**A search of crystals that contain nitrogen for a prescribed band gap**

Calculations with PBE+D3(BJ) in GPAW are made, one candidate after another, to find which of 11 crystals that contain nitrogen reaches a band gap of 1.976 eV within 0.200 eV. Before these calculations, the structures were relaxed with a different method, PBE. Each candidate is listed below with its mean atomic mass, a quantity already known:

```
candidate,structure,mean atomic mass (u)
Au4Br2N3Cl,C2,102.5
Ga2AsN,R3m,57.1
MgSiN2,R-3m,20.1
Al2Ga3InAs4N2,Cm,58.8
AlGaN2O8,C2,21.1
Al2PN,Pmc2_1,24.7
Ga3As2N,I-4m2,62.2
Al2Ga3InN6,P3m1,38.5
GaAlN2,Ima2,31.2
Ge3N4,P6_3/m,39.1
AgNO3,R-3c,34.0
```

The choice follows a trend seen in earlier results for crystals that contain nitrogen, in which a higher mean atomic mass mostly goes with a smaller band gap.

Starting with MgSiN2, one obtains a band gap of 4.174 eV. The value lies above the target. The search therefore turns to Ga2AsN, whose mean atomic mass of 57.1 u is higher, and obtains 0.000 eV. Drawing a straight line through the last two points, one expects the target at a mean atomic mass of roughly 39.6 u. Ge3N4, with 39.1 u, lies nearest to this and yields 1.875 eV. This crystal therefore meets the requirement, and the search ends.